This search uses r2SCAN in VASP to find out at which share of Cd replaced by Zn the lattice parameter a of Cd3Se2S (R3) comes to 6.795 Å, within 0.030 Å. Runs can be done only at 0, 16.7, 66.7, 83.3 and 100 %, and at no other settings.

The search opens with a run at 66.7 %. The result is 7.006 Å.

Since the result is above the target and one run cannot show the way, the next run is at 100 %. It comes out at 6.814 Å.

Close enough to 6.795 Å, so no further runs are needed.